# Screening crystals of three elements by minimum direct gap

We look for a minimum direct gap of 2.10 eV, within 0.20 eV, among 14 crystals of three elements. One crystal is calculated at a time. The method is GLLB-SC, and the program is GPAW. Geometries were taken from a PBE relaxation done beforehand. For every candidate, the mean atomic mass is already available. The list follows.

\begin{tabular}{lrr}
\hline
candidate & structure & mean atomic mass (u) \\
\hline
Y4As3F3 & P2/m & 63.74 \\
KIO4 & I4\_1/a & 38.33 \\
Al2InSb3 & P3m1 & 89.01 \\
Ge5SnN8 & R-3m & 42.42 \\
CdSn2O5 & Cmcm & 53.73 \\
Zn3Te2S & I-4m2 & 80.57 \\
BaZrS3 & Pnma & 64.95 \\
CsAsF6 & R-3 & 40.23 \\
TaGaO4 & Cmc2\_1 & 52.44 \\
ZrSi2N4 & Pm & 29.06 \\
Zn3HgS4 & P3m1 & 65.62 \\
YAl3N4 & Pm & 28.23 \\
Ge3Sn3N8 & P-6 & 49.01 \\
Ca3Al2N4 & C2/c & 25.58 \\
\hline
\end{tabular}

Among crystals of three elements, a higher mean atomic mass usually goes with a smaller minimum direct gap. The search uses this to pick the next candidate. Candidate one is Zn3HgS4. Its calculated minimum direct gap is 1.79 eV. The value is too low. The next crystal, Y4As3F3, has a lower mean atomic mass of 63.74 u. The result is 0.92 eV. This goes against the rule of thumb. Y4As3F3 moved the result away from the target. Factors other than the mean atomic mass play a part. To bring the value up, a candidate with a lower mean atomic mass was needed. The choice was CdSn2O5, at 53.73 u, and its result was 2.05 eV. This crystal is the one that was searched for.